The goal is to find the share of Pb replaced by Ge at which the mean nearest-neighbour distance of CdRh2Pb3 (Fmm2) comes to 2.881 Å, give or take 0.010 Å. The tool for this is PBE, run in VASP. Runs were possible at a fixed set of values, namely 0, 33.3, 66.7 and 100 %.

The search begins at 100 %, which gives 2.644 Å. The first run sat at one end of the range of settings, and its result came out too low. That leaves settings on one side only. The next run, at 33.3 %, gives 2.773 Å. The step helped, but it fell short. We go further, to 0 %. There the value is 2.879 Å. The value falls within the tolerance. With three runs, the search is complete.